**Finding the biaxial strain in the (001) plane at which Co2NiSi6 (I4/mmm) reaches a target volume per atom**

At which biaxial strain in the (001) plane does the volume per atom of Co2NiSi6 (I4/mmm) reach 12.76 Å³, within 0.02 Å³? We answer this with PET-OMat-S calculations in UPET 0.3.1. The available settings are -2.4, -1.2, 0, +1.2 and +2.4 %. Runs at any other setting are not possible.

The first setting is 0 %. It gives 12.88 Å³. The last run gives a value that is too high. The next setting follows from the fact that stretching a crystal usually gives it more volume. It is -2.4 %, and it gives 12.69 Å³.

The linear estimate from the last two runs is about -1.5 %. The closest setting we can use is -1.2 %. There the result is 12.77 Å³. This is close enough to 12.76 Å³. The search ends after three runs.

Each run is shown below, in the order in which it was made.

```
strain (%)  volume per atom (Å³)
0                          12.88
-2.4                       12.69
-1.2                       12.77
```